A value of the biaxial strain in the (110) plane is sought for which GaInAg2Se4 (I-4) has a band gap of 0.417 eV, within 0.006 eV. The band gap is calculated with revPBE+D3 using SIESTA. The geometries used here had been relaxed with PBEsol. Runs are limited to the following settings: -2.4, -1.2, 0, +1.2 and +2.4 %.

The initial run is carried out at 0 % and gives 0.380 eV. This is too low. Since one run does not show which direction to take, a second run is made at -2.4 %, giving 0.457 eV. The last two runs, joined by a straight line, put the target at roughly -1.2 %. The run is made at -1.2 %, the nearest available setting, and gives 0.414 eV. The target of 0.417 eV is thus reached within the tolerance, and the search ends here.